We are looking for a maximum zone-centre phonon frequency without LO shift of 735.07 cm⁻¹, within 30.00 cm⁻¹, among 13 crystals of space group P4/mmm. The maximum zone-centre phonon frequency without LO shift is calculated for one crystal at a time, with MACE-MPA-0 in MACE.

The table below lists the volume per atom of each candidate, known from earlier calculations.

```json
[
  {"candidate": "Fe2PdRu", "volume per atom (Å³)": 13.680},
  {"candidate": "TaCoRu2", "volume per atom (Å³)": 14.018},
  {"candidate": "RbLaSi2O6", "volume per atom (Å³)": 10.526},
  {"candidate": "ZrNbPb2O6", "volume per atom (Å³)": 14.376},
  {"candidate": "VWGe4", "volume per atom (Å³)": 15.152},
  {"candidate": "ZnInPt6", "volume per atom (Å³)": 15.913},
  {"candidate": "Ti4Ag3Ir", "volume per atom (Å³)": 16.916},
  {"candidate": "Cs2NbSbO6", "volume per atom (Å³)": 14.619},
  {"candidate": "TiGe2SnO6", "volume per atom (Å³)": 12.518},
  {"candidate": "CaHf2ZnO6", "volume per atom (Å³)": 13.627},
  {"candidate": "Mg2AgPt", "volume per atom (Å³)": 17.203},
  {"candidate": "TaNbV2C4", "volume per atom (Å³)": 10.247},
  {"candidate": "NbAu", "volume per atom (Å³)": 18.211}
]
```

Earlier results for crystals of space group P4/mmm show that those with a larger volume per atom mostly have a lower maximum zone-centre phonon frequency without LO shift. We use this to guide the choice.

The first candidate is VWGe4. Its maximum zone-centre phonon frequency without LO shift comes out as 228.27 cm⁻¹. This is too low, so a crystal with a smaller volume per atom is chosen next: RbLaSi2O6, with a volume per atom of 10.526 Å³. It gives 731.48 cm⁻¹. The result is close enough, so the search can stop here with this crystal.